Pressure as a control on the change in volume per atom of TaCr2 (P6_3/mmc)

The question here concerns TaCr2 (P6_3/mmc): for what pressure is its change in volume per atom equal to -4.16 %, within 0.30 %? I address it with PBEsol, as implemented in the unnamed plane-wave code. Calculations are available only at the following settings: 5, 10, 15 and 20 GPa.

The first run, at 20 GPa, gives -6.47 %. I began at one end of the range of settings, and the result there was too low. All remaining candidates lie on the opposite side, so the second run uses 15 GPa. It gives -5.04 %. A straight line through the last two runs reaches the target at about 11.9 GPa. The nearest available setting is 10 GPa, and there I obtain -3.50 %. The search ends without a setting that satisfies the tolerance. I find the target of -4.16 % enclosed by the results of the neighbouring settings 10 GPa and 15 GPa, yet both miss it by too much. The closest result is -3.50 %, for 10 GPa. Interpolating linearly between the two, I estimate that the target would be reached at about 12.1 GPa.